We look for a band gap of 4.80 eV, within 0.30 eV, among 8 crystals that contain oxygen. Each candidate gets its own HSE06+D3(BJ) calculation in VASP. These calculations start from structures already relaxed with PBEsol.

The table lists the mean atomic mass of each candidate, which is already known:

```json
[
  {"candidate": "Ca8Bi4SO (Cmmm)", "mean atomic mass (u)": 86.04},
  {"candidate": "SiO2 (P3_221)", "mean atomic mass (u)": 20.03},
  {"candidate": "SiO2 (I4_1/amd)", "mean atomic mass (u)": 20.03},
  {"candidate": "LaAlO3 (R-3c)", "mean atomic mass (u)": 42.78},
  {"candidate": "LaAgSO (P3m1)", "mean atomic mass (u)": 73.71},
  {"candidate": "MgZnAl4O8 (F-43m)", "mean atomic mass (u)": 23.26},
  {"candidate": "SnPb3O8 (Immm)", "mean atomic mass (u)": 72.36},
  {"candidate": "MgZnO2 (R-3m)", "mean atomic mass (u)": 30.42}
]
```

Earlier work on crystals that contain oxygen links mean atomic mass to band gap. A higher mean atomic mass mostly comes with a smaller band gap. The choice of candidates follows this.

We start with SiO2 (I4_1/amd), which gives 8.19 eV.

Too high. Next comes LaAlO3, whose mean atomic mass is higher at 42.78 u. Its result is 5.54 eV.

Above target. We move to a higher mean atomic mass and calculate SnPb3O8, at 72.36 u. This gives 0.39 eV.

The search ends without a match. The results so far and the search rule place the wanted mean atomic mass between 42.78 u and 72.36 u. None of the untried candidates falls in that range. The closest result was 5.54 eV, for LaAlO3.